### Biaxial strain in the (111) plane as a means of setting the minimum optical phonon frequency of CaO (rock salt)

The aim here is to find the biaxial strain in the (111) plane for which CaO (rock salt) has a minimum optical phonon frequency of 282.9 cm⁻¹, within 2.0 cm⁻¹, using LDA calculations in Quantum ESPRESSO. Runs are limited to -1.6, -0.8, +0.8 and +1.6 %, and no intermediate settings are available.

The initial calculation at -1.6 % yields 305.9 cm⁻¹. At the extreme setting used first, the value was too high. Settings on one side are therefore the only ones left, and -0.8 % was tried next. It gave 299.1 cm⁻¹.

A linear estimate from the last two results places the target near +1.11 %. We therefore run at +0.8 %, the closest available setting, and obtain 282.5 cm⁻¹. The target value is thus reached within the tolerance, and the search ends at this point.